Our question is which of 12 films that contain caesium has an ionisation energy equal to 6.84 eV, within a tolerance of 0.10 eV. We answer it by calculating one candidate at a time, with HSE06@PBE in GPAW. The crystal structures used here had previously been relaxed with PBE.

Earlier calculations have already given the band gap of every candidate. These values are collected in the following table.

```
candidate	crystal structure	film	band gap (eV)
CsKF2(110)	P4/mmm	5.8 Å	6.157
Cs2TeC2SN2(100)	–	8 Å, Te at the surface	4.344
CsTlICl(110)	P4mm	10.5 Å	3.591
CsKTe3(110)	Cmc2_1	13.9 Å	1.248
Cs4RbF5(010)	C2/m	4.3 Å	6.247
Cs2O(11-20)	R-3m	10.6 Å	1.809
CsSbF6(11-20)	R-3	4.1 Å	7.728
CsRbI2(11-20)	R-3m	8.1 Å	4.086
Cs2PtBr4F2(110)	–	8 Å, F at the surface	2.935
CsRbH2(11-20)	R-3m	4.4 Å	3.186
CsAgCl2(001)	Cmcm	8.7 Å	4.199
CsTlI2(10-10)	P-3m1	9.0 Å	3.725
```

To choose among the candidates, we can draw on earlier results for films that contain caesium. In these, crystals with a larger band gap mostly have a higher ionisation energy.

For the first run we choose CsRbH2(11-20), and obtain 3.92 eV. Because this is too low, the next run is for CsKF2(110), a crystal with a larger band gap (6.157 eV). It yields 6.86 eV. Its value matches the target of 6.84 eV within the tolerance, so this crystal is the one we sought.